# Finding the pressure that gives Si3Ge (C2/m) the wanted lattice parameter c

Our goal here: a lattice parameter c of 6.66 Å for Si3Ge (C2/m), within 0.01 Å, by choosing the right pressure. All runs are done with r2SCAN in GPAW 26.7.0. The available settings are 0, 1, 2, 3 and 4 GPa. Nothing in between can be computed.

The first setting is 0 GPa, which gives 6.73 Å. We know that pressure usually shortens the lattice parameters. With the current value too high, that points towards 1 GPa, and the run there gives 6.71 Å.

Since the last step went the right way without reaching the target, we try 3 GPa, further on, which gives 6.66 Å. This is within the tolerance of the target, so the search stops here.